Target: mean nearest-neighbour distance of 2.6775 Å (tolerance 0.0200 Å). Candidates: 14 crystals that contain copper. Method: PW91, GPAW 26.7.0, one candidate per run. The candidates and their known mean atomic mass:

```
candidate      structure  mean atomic mass (u)
ScAlCu2O4          P-3m1                 32.88
InCuTe2            I-42d                108.39
ZnBe4Cu            F-43m                 27.50
NbCu           NiAs type                 78.23
AlCu           NiAs type                 45.26
CuPd           CsCl type                 84.98
InCuAuSb            P3m1                124.27
LaCu2             P6/mmm                 88.67
InCuO2             P-6m2                 52.59
MnInCu2          Heusler                 74.21
LiCuCl2             R-3m                 35.35
AlCuS2             I-42d                 38.66
ZnCu2GeTe4         I-42m                 96.94
Al2Cu       antifluorite                 39.17
```

Among crystals that contain copper, a higher mean atomic mass has mostly gone with a larger mean nearest-neighbour distance in earlier results, and the search uses this.

CuPd is calculated first. Result: 2.6143 Å.

Below target. A candidate with a higher mean atomic mass is taken: ZnCu2GeTe4, mean atomic mass = 96.94 u, giving 2.6000 Å.

The result for ZnCu2GeTe4 moved away from the target, contrary to the rule of thumb. Mean atomic mass is therefore not the only factor. Since the value is below the target, InCuTe2 is chosen for its higher mean atomic mass (108.39 u). Result: 2.6651 Å.

This crystal is the one that was looked for.